## Searching among crystals that contain aluminium for a crystal with a chosen minimum direct gap

Target for this search: a minimum direct gap of 3.190 eV, within 0.100 eV, among 10 crystals that contain aluminium. Candidates are calculated in turn with PBE in PySCF 2.15.1. These results rest on structures relaxed earlier with r2SCAN. The mean atomic mass is already known for each candidate and is listed below.

| candidate | structure | mean atomic mass (u) |
|---|---|---|
| AlN | wurtzite | 20 |
| AlGa2As3 | P3m1 | 65 |
| AlGa2P3 | P3m1 | 43 |
| AlGa2Sb3 | P3m1 | 89 |
| CaTiAl2O6 | R32 | 24 |
| CaZrAl2O6 | R32 | 28 |
| LaSc2AlO6 | P-3m1 | 35 |
| Al8Sb3As3P2 | P3m1 | 54 |
| AlBN2 | P-4m2 | 16 |
| Al3As2P | P3m1 | 44 |

For crystals that contain aluminium, earlier results indicate that minimum direct gap mostly falls where mean atomic mass is higher. The search uses this to pick candidates.

1. The first candidate is AlN, with a minimum direct gap of 4.498 eV.
2. Since the result is too high, AlGa2P3 is chosen next for its higher mean atomic mass of 43 u, and it gives 1.794 eV.
3. Next, CaZrAl2O6 is chosen, since its mean atomic mass of 28 u lies nearest to the 31 u given by a straight line through the last two results. It gives 3.713 eV.
4. From the last two results, a straight line points to a mean atomic mass of about 32 u. Closest to that is LaSc2AlO6, with 35 u, which gives 3.128 eV.

Being within the tolerance, this crystal concludes the search.